Identifying a crystal among crystals of four elements with a required effective electron mass

The aim is to find, among 12 crystals of four elements, a crystal whose effective electron mass is 2.04 mₑ to within 0.07 mₑ. Candidates are calculated one after another using r2SCAN in the unnamed plane-wave code. Values of the band gap, known from earlier calculations, are listed for all candidates below.

\begin{tabular}{lrr}
\hline
candidate & structure & band gap (eV) \\
\hline
Mg2Cd3Te3Se2 & Cm & 1.597 \\
Sr2ZrHfO6 & Fm-3m & 4.113 \\
Li2TaNbO6 & C2 & 4.250 \\
Mg2ZnCdO4 & P4/mmm & 0.892 \\
HfZn2SiO6 & R3 & 4.180 \\
Ca2TaAlO6 & Fm-3m & 4.149 \\
LuSc2AlO6 & P-6m2 & 4.011 \\
LiSn2BiO6 & R3 & 2.592 \\
TiSnPb2O6 & Pmm2 & 2.715 \\
Na2TaAsO6 & R-3 & 3.308 \\
SiGe4SnN8 & R3m & 2.060 \\
MgTaNbO6 & P-42\_1m & 2.846 \\
\hline
\end{tabular}

In earlier results for crystals of four elements, the band gap and the effective electron mass mostly rise together, so that a larger band gap tends to accompany a larger effective electron mass. This informs the choice of candidate.

The search starts with LiSn2BiO6, and the result is 0.76 mₑ. Being too low, the last result points to a larger band gap. HfZn2SiO6, with 4.180 eV, is calculated next and gives 0.38 mₑ. Against expectation, HfZn2SiO6 gives a value further from the target. Band gap evidently does not decide the outcome alone, and the search proceeds. Being too low, the last result points to a larger band gap. Li2TaNbO6, with 4.250 eV, is calculated next and gives 2.02 mₑ. This is the crystal that was sought, and the search ends here.